### Search over the pressure for a target linear thermal expansion coefficient at 300 K of ZnCu (CsCl type)

To locate the pressure giving a linear thermal expansion coefficient at 300 K of 16.0 ×10⁻⁶/K (within 0.3 ×10⁻⁶/K) for ZnCu (CsCl type), a series of PBEsol calculations was run in VASP. The grid of settings comprised 0, 2.5, 5 and 10 GPa only.

A first calculation was made at 10 GPa and gave 12.8 ×10⁻⁶/K. Since the result from the extreme setting used first was too low, all remaining candidates lay on one side of it. The run with 5 GPa followed and yielded 14.8 ×10⁻⁶/K.

According to a linear estimate based on the last two runs, the target lay at about 2.0 GPa. The next run was therefore made at 2.5 GPa, giving 16.2 ×10⁻⁶/K. This lay close enough to the target of 16.0 ×10⁻⁶/K, and the search stopped after three runs.